Among 13 crystals that contain caesium, one is sought whose band gap is 6.62 eV, within 0.20 eV. Each candidate is calculated in turn, using HSE06 in Quantum ESPRESSO. These calculations start from structures relaxed with PBEsol. For each candidate, the known mean atomic mass is listed below.

| candidate | mean atomic mass (u) |
|---|---|
| Cs2LiLaCl6 (Fm-3m) | 62 |
| Cs2S3 (Cmc2_1) | 72 |
| CsRb3Cl4 (Pm-3m) | 66 |
| CsI3 (Pnma) | 128 |
| CsLiCl2 (P4/nmm) | 53 |
| CsRbSI3Br3 (R3m) | 97 |
| CsCl (P6_3/mmc) | 84 |
| CsCl (rock salt) | 84 |
| CsHgBr3 (P6_3/mmc) | 115 |
| Cs2BrCl (P4/mmm) | 95 |
| CsRbNaYCl6 (F-43m) | 54 |
| CsRbH2 (R-3m) | 55 |
| CsRbZrF6 (P3m1) | 47 |

The choice is guided by earlier results. For crystals that contain caesium, those with a higher mean atomic mass mostly show a smaller band gap.

The search begins with Cs2S3, which gives 2.41 eV. Since this is too low, CsRbZrF6 is chosen next. Its mean atomic mass, 47 u, is lower. It gives 9.24 eV. By a linear estimate, the target needs a mean atomic mass of about 57 u. Among the remaining crystals, CsRbH2 is closest (55 u). It gives 3.34 eV. A straight line through the last two results puts the target at a mean atomic mass of about 51 u. Of the candidates left, CsLiCl2 comes nearest, at 53 u. It gives 6.54 eV. This crystal fits. Four runs were made in all.